Search log for Al2Ga2AsP3 (Pm): which pressure gives a lattice parameter b of 3.9213 Å, with a tolerance of 0.0020 Å? Each point is a GFN1-xTB calculation in tblite. Only 0, 0.5, 1, 1.5 and 2 GPa are available as settings for the runs.

Run 1, at 0 GPa, comes out at 3.9595 Å.

With the value too high and the fact that pressure usually shortens the lattice parameters, 1 GPa is the next setting to run. It yields 3.9396 Å.

Drawing a straight line through the two latest results puts the target at about 1.92 GPa, so 2 GPa is used as the nearest available setting. Result: 3.9222 Å.

This meets the tolerance. Search finished.